## Selection of a crystal with a given formation energy from a set of crystals that contain tantalum

Which of 11 crystals that contain tantalum has a formation energy of −0.782 eV/atom, to within 0.020 eV/atom, is determined by calculating one candidate after another with PBE+D3(BJ) in VASP.

The candidates are listed below together with their volume per atom, taken from earlier calculations.

```
candidate          volume per atom (Å³)
Ta3WSe8 (Imm2)                    21.01
Ta3MoS8 (Cm)                      18.29
TaSbS4 (Cm)                       21.40
ScTaSb2Cl2 (P2/m)                 22.94
ZrTaW2S8 (Pmm2)                   18.69
TaWTeSe3 (Imm2)                   21.72
TaSn3Se8 (P2/m)                   25.05
TaSnS4 (P3m1)                     20.74
Ta2WMoS8 (Cm)                     18.06
TaNb3Se4S4 (P3m1)                 19.96
TaPbPCl (P3m1)                    22.54
```

Candidates were chosen with reference to earlier results for crystals that contain tantalum, which show that a larger volume per atom mostly goes with a higher formation energy. The calculation for Ta3WSe8, chosen as the first candidate, gives −0.732 eV/atom. Since the value is too high, the search moves to a smaller volume per atom. For TaNb3Se4S4, with 19.96 Å³, −0.995 eV/atom is obtained. The straight line through the latest two results reaches the target near a volume per atom of 20.81 Å³. TaSnS4, whose volume per atom of 20.74 Å³ is the closest of the remaining candidates, is calculated next and gives −0.785 eV/atom. This is within the tolerance of the target, −0.782 eV/atom, and this crystal is therefore identified as the one sought. The search ended after three runs.